**A target density of states near the Fermi level among crystals that contain nickel**

Among 10 crystals that contain nickel, we seek one with a density of states near the Fermi level of 1.091 states/eV per atom, allowing a deviation of 0.040 states/eV per atom. Each candidate is calculated separately with PBEsol, using SIESTA 5.4.2.

Values of the volume per atom for all candidates, taken from earlier calculations, appear in the following table.

```
candidate	structure	volume per atom (Å³)
TaNi3Si3Ge	Pm	13.253
Ni4Mo	I4/m	11.229
LaNi2Si	R-3m	16.983
Ni2Pt	P2_1/m	12.155
In4Ni3	I4/mmm	16.282
Co4Ni	C2/m	10.396
Ni2CuSn	F-43m	13.024
CoNi3Ag2Sn2	Pm	14.311
Ni6Sn2BiSb	Pmm2	15.543
NiPd	WC type	12.748
```

Earlier results for crystals that contain nickel show that those with a larger volume per atom mostly have a lower density of states near the Fermi level, and this guided the choice of candidates.

The search starts with CoNi3Ag2Sn2, whose density of states near the Fermi level comes out at 0.829 states/eV per atom.

Since the value lies below the target, the search moves to a smaller volume per atom and takes TaNi3Si3Ge (13.253 Å³), which yields 0.416 states/eV per atom.

The result for TaNi3Si3Ge moved away from the target, against the rule of thumb, which shows that the volume per atom is not all that matters. The search continues from here. Since the value lies below the target, the search moves to a smaller volume per atom and takes Co4Ni (10.396 Å³), which yields 1.106 states/eV per atom.

That result matches the target of 1.091 states/eV per atom, so this crystal is the one that was sought.